Target: a density of 11.720 g/cm³ for NbRh3 (Cu3Au type), give or take 0.030 g/cm³. The setting to find is the biaxial strain in the (111) plane. Calculations are done with PBEsol in the unnamed plane-wave code. The available settings are -3, -2, -1 and 0 %. There are no runs at any other setting.

First run, at -2 %: 12.079 g/cm³.

Current value: too high. The physics says that stretching a crystal usually lowers its density, so the next setting is 0 %, and it yields 11.727 g/cm³. That is within the tolerance, so the search stops here.